Picking a crystal by its density among crystals of space group I4/mmm

Which of these 14 crystals of space group I4/mmm has a density of 9.709 g/cm³, within 0.300 g/cm³? We'll check them one by one, using PET-MAD-S 1.6 in UPET. We don't have to calculate the mean atomic mass. It's already known for every candidate:

| candidate | mean atomic mass (u) |
|---|---|
| Cs2MgH2F2 | 47.2 |
| Rb2CaH4 | 30.7 |
| Al3W2 | 89.7 |
| Sr2ZnN2 | 53.7 |
| Si | 28.1 |
| Ta2NbMo2C5 | 70.7 |
| Sr2SnO4 | 51.1 |
| YSc2InP4 | 52.2 |
| Zr3Ag | 95.4 |
| LaFe2Ge2 | 79.2 |
| Rh2IrSn | 129.2 |
| Al3Mo | 44.2 |
| CaPd2Ge2 | 79.6 |
| TiAl4Cu | 36.6 |

Earlier results on crystals of space group I4/mmm tell us something. Mean atomic masses and densities mostly rise together there. A higher mean atomic mass points to a higher density. That guides the search. Let's begin with Sr2SnO4. We get 5.713 g/cm³. The value is too low, so we move to a higher mean atomic mass. We take CaPd2Ge2 (79.6 u) and get 7.035 g/cm³. Too low. So next we want a higher mean atomic mass. That's Al3W2, at 89.7 u. It gives 9.790 g/cm³. That is close enough to 9.709 g/cm³. We are done after three runs.